# The hunt through crystals that contain gallium for a given effective hole mass

One by one, 14 crystals that contain gallium can be calculated with PBE+D3(BJ) in VASP. The question is which of them has an effective hole mass of 0.337 mₑ, within 0.030 mₑ.

The table shows the band gap for every candidate, taken from earlier calculations.

| candidate | structure | band gap (eV) |
|---|---|---|
| Ga8TeSe7 | P3m1 | 0.526 |
| Ga3In5Se6S2 | P3m1 | 0.523 |
| AlGaIn4Se3S3 | Cm | 1.335 |
| Al2Ga9InSe12 | P31m | 0.978 |
| Ga3In5Se5S3 | Pm | 0.594 |
| Ga8Se5S3 | P3m1 | 1.016 |
| GaSbI3Cl3 | P3 | 1.713 |
| Ga4SeS3 | P-6m2 | 1.283 |
| Ga6TeSe3S2 | P321 | 1.000 |
| Al2GaIn9Se12 | P31m | 0.578 |
| Ga3InSe4 | Pm | 0.540 |
| Ga5InSe4S2 | Cm | 0.881 |
| Mg3Ga2Cl2O5 | I4/mmm | 1.689 |
| Ga5In3Se8 | Cm | 0.514 |

The search is guided by earlier results for crystals that contain gallium, in which a larger band gap usually came with a larger effective hole mass.

Calculated first, Al2GaIn9Se12 yields an effective hole mass of 0.183 mₑ.

The result is too low. Aiming higher, we pick a candidate with a larger band gap, namely Ga5InSe4S2 with 0.881 eV, and obtain 0.250 mₑ.

A straight-line estimate from the last two runs calls for a band gap of around 1.274 eV. Next comes Ga4SeS3, the nearest remaining candidate at 1.283 eV, which gives 0.354 mₑ.

That matches the target of 0.337 mₑ within the tolerance, so the search ends with this crystal.